## Finding the pressure that gives CO2 (R-3c) a target lattice parameter a

This search asks at which pressure the lattice parameter a of CO2 (R-3c) reaches 9.261 Å, within 0.040 Å. PET-OMAD-S+D3(BJ) calculations in UPET answer it. Runs exist only at the following settings: 0, 1, 2, 3 and 4 GPa.

A first run at 0 GPa returns 9.994 Å. The current value is too high, and pressure usually shortens the lattice parameters. The search therefore continues with 2 GPa, where it finds 9.397 Å.

We keep the direction and extend the step to 3 GPa, which returns 9.254 Å. That matches the target of 9.261 Å within the tolerance, and the search ends after three runs.

The following table records all runs from this section in the order they ran.

| pressure (GPa) | a (Å) |
|---|---|
| 0 | 9.994 |
| 2 | 9.397 |
| 3 | 9.254 |